## Share of N replaced by P as a means to set the density of InN (wurtzite)

At which share of N replaced by P does the density of InN (wurtzite) come to 6.2 g/cm³, within 0.1 g/cm³? This is answered with r2SCAN in VASP. Values can be obtained at 0, 25, 50, 87.5 and 100 %, but not in between.

A first run is made at 50 %. The result is 5.6 g/cm³.

This is too low. One run does not show which way to go. So a second run is made at 25 %. It gives 6.2 g/cm³. With this, the target is reached. Two runs were needed in total.